Searching among crystals of two elements for a target Young's modulus

Which of 10 crystals of two elements has a Young's modulus of 65.82 GPa, to within 5.00 GPa? To answer this, the Young's modulus is calculated with optB88-vdW in SIESTA for one candidate at a time. The table below lists the volume per atom of each candidate, taken from earlier calculations.

```
candidate	structure	volume per atom (Å³)
PtSi	P4/nmm	15.232
SnO	P4/nmm	19.134
GaN	zinc blende	11.873
CoCl2	R-3m	20.505
SrO	rock salt	17.344
TiS3	P2_1/m	18.751
ScSb	rock salt	25.426
ZnSe	R3m	23.298
ZnTe	R3m	29.081
LaCd	CsCl type	29.663
```

The choice is guided by a trend in earlier results for crystals of two elements: those with a larger volume per atom mostly show a lower Young's modulus.

The first calculation, for ZnTe, gives a Young's modulus of 57.10 GPa. Being too low, this value points to a crystal with a smaller volume per atom. ZnSe, with 23.298 Å³, is calculated next and gives 68.26 GPa. The result matches the target of 65.82 GPa, so this crystal is the one sought.